The shortest interatomic distance of CaHBr (P4/nmm) is to be brought to 2.298 Å, within 0.001 Å, by a suitable choice of biaxial strain in the plane normal to [001]. The calculations use r2SCAN in the unnamed code. For this question the available settings are -1.67, -1.36, -1.17 and 0 %. No other values can be computed.

The result of the first run, at 0 %, is 2.313 Å. It is known that stretching a crystal usually moves its atoms apart. As the value obtained so far is too high, the search moves to -1.36 %, and the result there is 2.300 Å. Following a straight line through the last two runs, the target lies near -1.57 %. The next run uses -1.67 %, the nearest setting, and gives 2.297 Å. The target, 2.298 Å, is reached within the tolerance, so the search ends.